## Fermi velocity of TiN (rock salt) as a function of strain along [110] under uniaxial stress

The question is which strain along [110] under uniaxial stress brings the Fermi velocity of TiN (rock salt) to 7.213 ×10⁵ m/s, within 0.006 ×10⁵ m/s. It is answered with PBEsol in VASP 6.6.1. The data set covers -0.75, 0, +0.75 and +1.5 % and no other settings.

We start at +0.75 %. This gives 7.265 ×10⁵ m/s.

This is above the target, and the direction is not yet known. The next run is at +1.5 % and gives 7.213 ×10⁵ m/s.

The target is met within the tolerance. The search ends after two runs.